### Tuning the strain normal to the plane of LuCoRh (Imma) by biaxial strain in the (001) plane

The aim is to find the biaxial strain in the (001) plane at which LuCoRh (Imma) has a strain normal to the plane of 3.593 %, within 0.300 %. Method: PBEsol in the unnamed code. The available settings are -3, -1.5, +1.5 and +3 %, and no others can be run.

First run: +3 %, result -2.860 %. The value so far is too low. Since a crystal that is stretched in a plane usually gets thinner across it, the next setting is -1.5 %. It gives 1.726 %. By a straight line through the last two points, the target lies at about -3.3 %. -3 % is the nearest setting and gives 3.670 %. That result is close enough to 3.593 %. The search stops after three runs.